Among 10 crystals of two elements, the search looks for one with a Debye temperature of 342.6 K (within 20.0 K). Each candidate is calculated separately with PBE in the unnamed plane-wave code. Below, the candidates are listed with their mean atomic mass, which did not need to be calculated for the search.

| candidate | mean atomic mass (u) |
|---|---|
| SiO2 (P4_12_12) | 20.03 |
| YAl2 (cubic Laves) | 47.62 |
| SiSe2 (I-42d) | 62.01 |
| Nb2W3 (Fmmm) | 147.47 |
| VSi2 (P6_222) | 35.70 |
| NbGe2 (P6_222) | 79.39 |
| HfN (rock salt) | 96.25 |
| NbN (WC type) | 53.46 |
| SiC7 (P3m1) | 14.02 |
| SiGe (zinc blende) | 50.36 |

Among crystals of two elements, earlier results suggest that the Debye temperature mostly falls as the mean atomic mass rises. The search uses this to choose the next candidate. The search begins with VSi2, which gives 792.5 K. That is above the target. The next candidate therefore has a higher mean atomic mass: NbGe2, at 79.39 u, which gives 472.7 K. A linear estimate from the last two results places the target near a mean atomic mass of 97.16 u. The closest remaining candidate is HfN, at 96.25 u. It gives 488.4 K. Against the rule of thumb, the result moved away from the target with HfN. The mean atomic mass does not account for everything, so the search goes on. To bring the result down, the search picks a crystal with a higher mean atomic mass: Nb2W3 (147.47 u). It gives 344.7 K. This is the crystal that was looked for, found after four runs.